At which biaxial strain in the (001) plane does the mean nearest-neighbour distance of Al2Mo (I4_1/amd) come to 2.6159 Å, within 0.0006 Å? This is answered by PET-OMAD-S calculations carried out in UPET 0.3.1. Only -1, 0, +1 and +2 % are supported as settings for new runs.

The calculation at 0 % yields 2.6073 Å. It is known that stretching a crystal usually moves its atoms apart. With the current value too low, +1 % was therefore chosen next, and 2.6113 Å was obtained. Linear estimation from the last two runs gives about +2.1 %. The run is made at +2 %, the closest available, with the result 2.6161 Å. The target of 2.6159 Å is thus met within the tolerance, and the search is concluded after three runs.